**Tuning the electronic permittivity of SiC7 (P-43m) by biaxial strain in the (001) plane**

The workflow varies the biaxial strain in the (001) plane for SiC7 (P-43m). It stops when the calculated electronic permittivity is within 0.005 of 6.544. All runs use PBE in VASP. Runs are possible only at the following settings: -1, 0, +1 and +2 %.

At 0 %, the first run gives 6.509.

The target is higher than this result. A second point is needed to find the direction. At +2 %, the value is 6.586.

A straight line through the last two runs reaches the target at about +0.9 %. The nearest available setting is +1 %. The run at +1 % gives 6.543.

This value lies within the tolerance. The search is complete after three runs.